The task is to find, among 13 crystals of space group Cmce, a crystal with a density of 5.3 g/cm³, within 0.2 g/cm³. We calculate the density for one candidate after another, with r2SCAN in VASP 6.6.1.

We already know the mean atomic mass of each crystal, and the table gives these values.

```
candidate    mean atomic mass (u)
LaTeO                       94.17
NiGe2                       67.98
Ag2Se                       98.24
LaSO                        62.32
Ag2S                        82.60
PtGe2                      113.45
La2Ni3                      90.78
CoGe2                       68.06
La2CuO4                     57.91
SrVP2                       50.13
Ag2Te                      114.45
Rb2CuBr2Cl2                 66.46
Cu3AgO2                     55.08
```

In earlier results for crystals of space group Cmce, crystals whose mean atomic mass is higher mostly have a density that is higher. This gives us a reasonable order in which to try the candidates.

Our starting candidate is Ag2S. Its density turns out to be 7.3 g/cm³. We are above the target, and a crystal with a lower mean atomic mass comes next: LaSO, at 62.32 u. Its result is 5.3 g/cm³. Since this falls within the tolerance, this crystal is the answer, found after two runs.